We sought which of 9 crystals of space group Pmm2 has a minimum direct gap of 2.28 eV, within 0.03 eV, calculating the minimum direct gap one candidate at a time with PBE+D3(BJ) in GPAW.

For each candidate, the table below gives the formation energy obtained in earlier calculations.

\begin{tabular}{lr}
\hline
candidate & formation energy (eV/atom) \\
\hline
W2SeS3 & -0.86 \\
MgSnO2 & -1.79 \\
ZrHfTi2O8 & -3.17 \\
Zr2BrN2Cl & -1.84 \\
W3MoSe8 & -0.59 \\
HfTiN2Cl2 & -1.73 \\
W3MoS8 & -0.98 \\
ZrTiN2Cl2 & -1.72 \\
W3MoTe8 & -0.13 \\
\hline
\end{tabular}

The choice among the candidates is guided by earlier results for crystals of space group Pmm2, in which a higher formation energy mostly came with a smaller minimum direct gap. We began with ZrTiN2Cl2, whose minimum direct gap comes out as 1.02 eV. The value lies below the target, and the next candidate, Zr2BrN2Cl, has a lower formation energy of -1.84 eV/atom. It yields 1.83 eV. As the result is too low, ZrHfTi2O8 was taken next because of its lower formation energy, -3.17 eV/atom, and it gives 2.29 eV. Since this lies within the tolerance, this crystal is the one that was looked for, and three runs were needed in all.